For Ru2Bi2O7 (Fd-3m), the strain normal to the plane depends on the biaxial strain in the (001) plane. Runs with PET-OMat-S+D3(BJ) in UPET 0.3.1 find the biaxial strain in the (001) plane that gives 0.864 %, within 0.090 %. Runs are possible only at -1, -0.5, +0.5 and +1 %.

First run at +0.5 %. Result: −0.441 %. The value so far is too low. Since a crystal that is stretched in a plane usually gets thinner across it, the next setting is −0.5 %. It gives 0.434 %. A linear estimate from the last two runs gives about −0.99 %. The run is made at −1 %, the nearest setting. Result: 0.884 %. The result is close enough to the target. No further run is needed.